Determination of the pressure that sets the mean nearest-neighbour distance of YSe (rock salt)

This search looks for the pressure that gives YSe (rock salt) a mean nearest-neighbour distance of 2.846 Å, allowing 0.002 Å. All runs are done in VASP with PBEsol. The settings at which a run can be performed are 0, 1.5, 3 and 4.5 GPa, and no intermediate values are available.

The first run, at 4.5 GPa, gives 2.802 Å. The current value is too low. Since pressure usually brings the atoms closer together, the next run moves to 1.5 GPa, which gives 2.830 Å. By a linear estimate through the last two points, the target lies at about -0.2 GPa. The next run uses 0 GPa and yields 2.846 Å. The result matches 2.846 Å within the tolerance. The search ends here.